ZrTi2N2O (I4mm): finding the biaxial strain in the (100) plane that gives the wanted density

I wanted the biaxial strain in the (100) plane at which ZrTi2N2O (I4mm) has a density of 5.985 g/cm³, to within 0.005 g/cm³. To find it, I ran r2SCAN in the unnamed code. Runs are possible at 0, +0.5, +1 and +1.5 % and at no other settings.

Starting at +1.5 %, I get 5.949 g/cm³. The result so far is too low. Since stretching a crystal usually lowers its density, I moved to +0.5 %, which gives 6.018 g/cm³. Drawing a straight line through the last two results puts the target near +0.98 %. So next is +1 %, giving 5.984 g/cm³. The target of 5.985 g/cm³ is met within the tolerance, and the search stops.

Here are all the runs described above, in the order I made them.

| strain (%) | density (g/cm³) |
|---|---|
| 1.5 | 5.949 |
| 0.5 | 6.018 |
| 1 | 5.984 |